The target is a strain normal to the plane of 0.73 % for Fe3Co3Si2 (R3m), within 0.07 %. I varied the biaxial strain in the (0001) plane and calculated each setting with LDA in VASP. At the moment the only settings I can compute are -1, -0.5, +0.5 and +1 %.

The first run, at -0.5 %, gives 0.34 %.

The current value is too low. The relevant fact here is that a crystal that is stretched in a plane usually gets thinner across it. Following it, the next setting is -1 %. That run gives 0.69 %. That result meets the target within the tolerance. No further runs are needed.